**The mean nearest-neighbour distance of ZrTi3Si2Ge2 (Pm) as a function of the biaxial strain in the (010) plane**

The question here is which biaxial strain in the (010) plane brings the mean nearest-neighbour distance of ZrTi3Si2Ge2 (Pm) to 2.5737 Å within 0.0020 Å, and we address it with PBE in VASP 6.6.1. Runs were possible at -1.6, -0.8, 0, +0.8 and +1.6 % and at no other settings, which limits the question to these points.

We begin at 0 %, which yields 2.5606 Å. The value so far was too low. Because stretching a crystal usually moves its atoms apart, the next run used +1.6 %, which gave 2.5737 Å. This lies within the tolerance, so the search ends here.